Using SevenNet-0 in SevenNet 0.13.0, we work through 13 crystals of three elements, one at a time, in search of a shear modulus of 16.49 GPa within 2.00 GPa. Previous calculations already determine the mean nearest-neighbour distance for every candidate, which the table summarises.

```json
[
  {"candidate": "Hf2SeN2 (P-3m1)", "mean nearest-neighbour distance (Å)": 2.2870},
  {"candidate": "Sr2Ir3O8 (R-3m)", "mean nearest-neighbour distance (Å)": 2.0942},
  {"candidate": "HfGeO4 (P-42_1m)", "mean nearest-neighbour distance (Å)": 1.9495},
  {"candidate": "Si7Ge3Sn2 (P3m1)", "mean nearest-neighbour distance (Å)": 2.4324},
  {"candidate": "ThCs2F6 (P-62m)", "mean nearest-neighbour distance (Å)": 2.5135},
  {"candidate": "BaHfO2 (R3m)", "mean nearest-neighbour distance (Å)": 2.1797},
  {"candidate": "Al2SeS (Pmn2_1)", "mean nearest-neighbour distance (Å)": 2.3706},
  {"candidate": "Zr2N2O (I4/mmm)", "mean nearest-neighbour distance (Å)": 2.0637},
  {"candidate": "NaAg4P2 (R-3m)", "mean nearest-neighbour distance (Å)": 2.6733},
  {"candidate": "Mn2CdO4 (I4_1/a)", "mean nearest-neighbour distance (Å)": 2.0064},
  {"candidate": "Co2Ru3Mo3 (R32)", "mean nearest-neighbour distance (Å)": 2.4617},
  {"candidate": "Ca3MgSe4 (Pm-3m)", "mean nearest-neighbour distance (Å)": 2.9293},
  {"candidate": "Ga2AuPb2 (Aea2)", "mean nearest-neighbour distance (Å)": 2.8382}
]
```

The choice follows a trend from earlier results for crystals of three elements: where the mean nearest-neighbour distance is larger, the shear modulus is mostly lower.

1. We begin with Sr2Ir3O8, which gives 29.19 GPa.
2. This is too high, so we turn to a crystal with a larger mean nearest-neighbour distance: Hf2SeN2, with 2.2870 Å, which gives 53.20 GPa.
3. With Hf2SeN2, the search moves away from the target instead of toward it, so the mean nearest-neighbour distance is not the only factor. We continue with NaAg4P2, whose mean nearest-neighbour distance is larger at 2.6733 Å, because the last result is too high. This yields 11.15 GPa.
4. From a linear estimate through the last two results, the target lies at a mean nearest-neighbour distance of about 2.6242 Å. The closest remaining crystal, ThCs2F6 (2.5135 Å), gives 15.65 GPa.

This crystal is the one the search looks for, so it ends here.